## Which of the crystals of four elements reaches the wanted band gap?

Our aim is a crystal with a band gap of 1.08 eV, within 0.20 eV, among 15 crystals of four elements. We calculate candidates one after the other with PBE in VASP 6.6.1. Earlier calculations give the formation energy for each candidate, as the table lists.

| candidate | formation energy (eV/atom) |
|---|---|
| Ta3Nb3C4N2 (Pm) | −0.52 |
| Al2Ga7InAs10 (Pm) | −0.35 |
| Al3Ga3As2P4 (Pmm2) | −0.48 |
| Al4GaIn2P7 (Imm2) | −0.47 |
| BaNi2AsP (Cmmm) | −0.73 |
| AlGa4InAs6 (C222) | −0.34 |
| CaZrSi2Sn2 (Imm2) | −0.14 |
| K2TaNbO6 (P-31c) | −2.60 |
| Sc4Al2InN7 (Cm) | −1.30 |
| HfTi3Si3Ge (Pm) | −0.72 |
| TiAl2Co4W (P4/mmm) | −0.34 |
| CaZrFe2O6 (R32) | −2.15 |
| YScIn2N4 (P-1) | −0.72 |
| LaTaN2O (Fmmm) | −1.95 |
| LaLu3Cl4O4 (I4mm) | −3.00 |

The choice follows a trend from earlier results for crystals of four elements: where the formation energy is higher, the band gap is mostly smaller. We start with Al2Ga7InAs10, which gives 0.15 eV. Too low. We therefore turn to BaNi2AsP, whose formation energy is lower at −0.73 eV/atom, and obtain 0.00 eV. This time the rule of thumb fails: BaNi2AsP moves the result away from the target. We keep in mind that formation energy is not all that counts and go on. To bring the value up, we take Sc4Al2InN7, a crystal with a lower formation energy of −1.30 eV/atom. The result is 0.96 eV. This crystal meets the criterion, and the search closes.